The volume per atom of 9 crystals of four elements is to be calculated with PBEsol in Quantum ESPRESSO, one candidate at a time, until one meets 34.41 Å³ within 0.60 Å³. The table below gives the known mean atomic mass of each candidate.

| candidate | structure | mean atomic mass (u) |
|---|---|---|
| La2TiNiO6 | P4/mmm | 48.0 |
| Nb2CrMoN2 | P2_1/m | 60.3 |
| Cs5RbAu2Ge8 | Pm | 107.8 |
| GaIn3As3P | Pm | 83.7 |
| Al6GaBN8 | Pm | 22.2 |
| HfNbCN | R3m | 74.4 |
| Ba2TiRuO6 | Fm-3m | 52.0 |
| Ga3InAs2P2 | Cm | 67.0 |
| YSc2Ga3N6 | Cm | 39.3 |

The choice of candidates was guided by earlier results for crystals of four elements, in which a higher mean atomic mass mostly came with a larger volume per atom.

1. The first candidate is Al6GaBN8, whose volume per atom comes out as 10.01 Å³.
2. With the result too low, the search moves to GaIn3As3P, whose mean atomic mass of 83.7 u is higher, and obtains 26.03 Å³.
3. The value falls short of the target, so the next candidate has a higher mean atomic mass. This is Cs5RbAu2Ge8, with 107.8 u, and it gives 34.55 Å³.

Since this result lies within the tolerance, the crystal is the one sought, and no further candidates were needed.